**Finding a target formation energy among crystals that contain potassium**

Using CP2K with PBE, candidates from 11 crystals that contain potassium are calculated one by one until one has a formation energy of −3.0776 eV/atom within 0.1000 eV/atom. The volume per atom of each candidate is known from earlier calculations, as listed below.

\begin{tabular}{lrr}
\hline
candidate & structure & volume per atom (Å³) \\
\hline
KLaTi2O6 & Amm2 & 12.4 \\
K2TaSbO6 & Fm-3m & 13.2 \\
K2TaNbO6 & Pm & 13.3 \\
K2PtC2 & P-3m1 & 24.6 \\
KLaCl4 & R-3m & 31.2 \\
KNa2AlF6 & Fm-3m & 15.7 \\
KNbO3 & R3m & 13.6 \\
KPd2O3 & R-3m & 17.5 \\
K2Ba3SrCa2 & R3m & 58.6 \\
K2SnPbI6 & P4/mmm & 51.3 \\
KAsS2 & R-3m & 23.6 \\
\hline
\end{tabular}

For crystals that contain potassium, a larger volume per atom has mostly gone with a higher formation energy in earlier results. The choice is guided by that. Starting with K2Ba3SrCa2 gives 0.1168 eV/atom. With the value too high, KNa2AlF6 is tried next for its smaller volume per atom of 15.7 Å³. Result: −2.9839 eV/atom. Target reached: KNa2AlF6 gives −2.9839 eV/atom, close enough to −3.0776 eV/atom, after two runs in all.